In this section I look for the pressure that brings the lattice parameter b of FeRuBi2O6 (C2/m) to 5.420 Å, within 0.002 Å, with calculations done in VASP at the r2SCAN level. Only the settings 0, 1.5, 3 and 4.5 GPa were available for the runs.

A first run was made at 0 GPa and gave 5.437 Å. It is known that pressure usually shortens the lattice parameters. As the current value was too high, this pointed towards 3 GPa, and that run returned 5.406 Å. From a linear estimate based on the last two runs, the target should be reached at about 1.6 GPa. Running at the nearest available setting, 1.5 GPa, gives 5.421 Å. Since this result lies within the tolerance, the search was complete after three runs.

All the runs discussed so far are summarised below in the sequence in which they were performed.

```
pressure (GPa)  b (Å)
0               5.437
3               5.406
1.5             5.421
```